The goal is a crystal with a maximum zone-centre phonon frequency without LO shift of 250.1 cm⁻¹. A deviation of up to 20.0 cm⁻¹ is accepted. There are 10 crystals of two elements to choose from. We calculate them one by one with BLYP in SIESTA 5.4.2. Each candidate is listed below with its known mean atomic mass.

```
candidate   structure  mean atomic mass (u)
SnO2         P4_2/nmc                 50.24
NbMo             Cmmm                 94.43
ZrO2         P4_2/nmc                 41.07
TiRu        CsCl type                 74.47
MgTi3      Cu3Au type                 41.98
Hf2Rh          I4/mcm                153.30
Si5C3           P-43m                 22.06
ZnCu             Pmma                 64.46
MgZn             Pmma                 44.84
TiCo        CsCl type                 53.40
```

Earlier results for crystals of two elements show that those with a higher mean atomic mass mostly have a lower maximum zone-centre phonon frequency without LO shift. This guides the choice of candidate. NbMo is calculated first. It gives 220.6 cm⁻¹. Too low. The next candidate should have a lower mean atomic mass. TiRu, at 74.47 u, gives 186.4 cm⁻¹. TiRu does not follow the rule of thumb. Its result is further from the target. Other factors besides the mean atomic mass must matter. We go on. Since the result is too low, ZnCu comes next. Its mean atomic mass of 64.46 u is lower. The calculation gives 232.3 cm⁻¹. This is the crystal that was sought.